At which biaxial strain in the (001) plane would the strain normal to the plane of K2S3 (Cmc2_1) come to 1.19 %, within 0.20 %? We answered this with PET-OMAD-S runs in UPET 0.3.1. Runs were possible only at -3, -1.5, +1.5 and +3 %.

We started at +1.5 %, which gave -0.98 %.

The value was too low. Since a crystal that is stretched in a plane usually gets thinner across it, the next run used -1.5 %, which gave 1.28 %.

The value was within the tolerance, which ended the search.